Number of layers required for a given minimum direct gap of PtS2 (CdI2 type)

Target: a minimum direct gap of 1.036 eV for PtS2 (CdI2 type), within 0.040 eV. Variable: number of layers. Method: LDA in FLEUR MaX-R8.1. Before these calculations, all structures had been relaxed with PBE+D3(BJ). For this search, runs are limited to 1, 2, 3 and 4 layers.

Run 1 is made at 1 layer. Result: 1.838 eV. The first run used the outermost setting and gave a value that is too high. Only settings on one side remain, so the next run uses 3 layers. It gives 1.029 eV. This meets the target of 1.036 eV within the tolerance, and the search is complete after two runs.